### Screening crystals that contain tantalum for a chosen effective electron mass

Here the question was which of 14 crystals that contain tantalum reaches an effective electron mass of 0.37 mₑ, to within 0.05 mₑ. The candidates were done one after another with PBEsol in the unnamed code.

Earlier calculations give the band gap for every candidate, listed here:

| candidate | structure | band gap (eV) |
|---|---|---|
| YTaO4 | P2/c | 4.03 |
| TaNbH2O6 | R-3 | 2.11 |
| K2TaSbO6 | P4/mmm | 0.71 |
| La2TaSbO8 | Cm | 3.15 |
| TaAl2SbO8 | Cm | 2.91 |
| LiTa2AgO6 | R3 | 2.27 |
| LiTaCu2Se4 | P-42m | 1.50 |
| TaNbO5 | I4mm | 1.29 |
| Ba2TaBiO6 | Fm-3m | 2.51 |
| LuTaSi2O8 | I-4m2 | 3.56 |
| TaSbO4 | Cmmm | 0.89 |
| RbLiTaNbO6 | R3m | 2.59 |
| LaTa2AgO7 | I-4m2 | 1.19 |
| Rb2KTaNb2O9 | P3m1 | 2.24 |

For crystals that contain tantalum, earlier results suggest a trend: the band gap and the effective electron mass tend to rise together, so those with a larger band gap mostly have a larger effective electron mass. This guides which one to pick.

For the first run I took LaTa2AgO7, and the result is 0.50 mₑ. Too high, so the next choice is a crystal whose band gap is smaller. That is TaSbO4, at 0.89 eV, and it comes out at 0.41 mₑ. This crystal is the answer, since its result is within the tolerance of the target.